## Matching a wanted effective electron mass within a set of crystals that contain calcium

The question is which of 15 crystals that contain calcium has an effective electron mass of 0.874 mₑ, within 0.030 mₑ. We calculate the effective electron mass one candidate at a time, with PBE in VASP. Earlier calculations give the band gap of each candidate, as listed below.

| candidate | structure | band gap (eV) |
|---|---|---|
| K2Ca2BiAs | P4mm | 0.942 |
| SrCaZr2O6 | Fm-3m | 3.301 |
| CaNb2Sn3O9 | P-3m1 | 2.130 |
| BaCaTi2O6 | P4/mmm | 1.774 |
| CaBHO3 | P2_1/c | 4.958 |
| CaY4CdSe8 | F-43m | 1.260 |
| CaTe | rock salt | 1.559 |
| Ca2Sc2O5 | Ima2 | 3.634 |
| Ca2Bi2O5 | P2_1/c | 2.074 |
| SrCaH4 | Pmn2_1 | 2.954 |
| Ca2Mg4Bi3As | Cm | 0.453 |
| CaZnO2 | P-6m2 | 0.735 |
| SrCaLi8B4O12 | P2/m | 4.583 |
| CaTa2O6 | P4_2/mnm | 2.606 |
| Cs2Ca2BrCl5 | I4/mmm | 4.970 |

For crystals that contain calcium, earlier results suggest that where the band gap is larger, the effective electron mass is mostly larger as well. That points us toward the next candidate.

For CaTe, the first candidate, the effective electron mass is 0.364 mₑ. That is too low, so we turn to a crystal with a larger band gap: SrCaH4, whose band gap is 2.954 eV. It gives 0.890 mₑ. That matches the target of 0.874 mₑ, so this crystal is the one sought.